Calculations with PET-MAD-S 1.6 in UPET 0.3.1 are used to locate the biaxial strain in the (10-10) plane at which the volume per atom of TaWC2 (R-3m) reaches 10.26 Å³ to within 0.03 Å³. Runs are limited to -4.5, -3, -1.5 and 0 %, and no intermediate settings are available.

The initial calculation at 0 % yields 10.70 Å³. So far the value is too high. It is known that stretching a crystal usually gives it more volume. The search therefore moves to -3 %, which gives 10.37 Å³. A linear estimate from the last two results places the target near -4.0 %. We therefore run at -4.5 %, the closest available setting, and obtain 10.20 Å³. No setting meets the tolerance. The target of 10.26 Å³ lies between the results for the neighbouring settings -4.5 % and -3 %, but neither is close enough. The closer of the two is -4.5 %, with 10.20 Å³, and a straight line between the two results reaches the target at about -4.0 %.